Sifting through crystals of space group C222 that contain carbon for a given volume per atom

The search here runs through 13 crystals of space group C222 that contain carbon, looking for a volume per atom of 9.9 Å³ within 1.0 Å³. Each candidate is calculated in turn with PBE, using VASP 6.6.1. For every candidate, the mean atomic mass is known in advance, as follows.

```
candidate  mean atomic mass (u)
SnC2O6                       27
Sn2Te6C                     113
Ti2CO6                       23
TiTaSiC3                     49
Ti8SeC2S                     43
Sn2CO6                       38
ZrC2O6                       23
GeC2O6                       21
MnCo2NiC2                    43
Ge2CO6                       28
TiC2O6                       19
Si2CO6                       18
Sn2Se6C                      80
```

For crystals of space group C222 that contain carbon, earlier calculations suggest that the volume per atom is mostly larger when the mean atomic mass is higher. The choice of candidates follows that trend. A calculation for Ti8SeC2S opens the search and yields 16.1 Å³. Too high, then. Next is SnC2O6, whose mean atomic mass of 27 u is lower, and it yields 12.3 Å³. Since the value is above the target, GeC2O6 follows, its mean atomic mass of 21 u being lower. It returns 10.7 Å³. This crystal fits, and the search ends here.